## Tuning the biaxial strain in the (001) plane to reach a chosen product of resistivity and mean free path in LaSb (rock salt)

Here is the question. At which biaxial strain in the (001) plane does the product of resistivity and mean free path of LaSb (rock salt) reach 77.09 ×10⁻¹⁶ Ω m², within 0.80 ×10⁻¹⁶ Ω m²? We answer it with PBEsol calculations in GPAW 26.7.0. The catch is that runs exist for -3, -2, -1 and 0 % and for nothing in between.

At 0 %, the first run gives 92.67 ×10⁻¹⁶ Ω m².

With the extreme setting yielding an excessive value in the first run, the remaining candidates all lie on a single side. The subsequent calculation at -1 % returns 88.18 ×10⁻¹⁶ Ω m².

From a straight line through the last two runs, the target sits at roughly -3.5 %. Running at -3 %, the closest option, gives 77.02 ×10⁻¹⁶ Ω m².

This meets the target 77.09 ×10⁻¹⁶ Ω m² within the tolerance. No more runs are needed.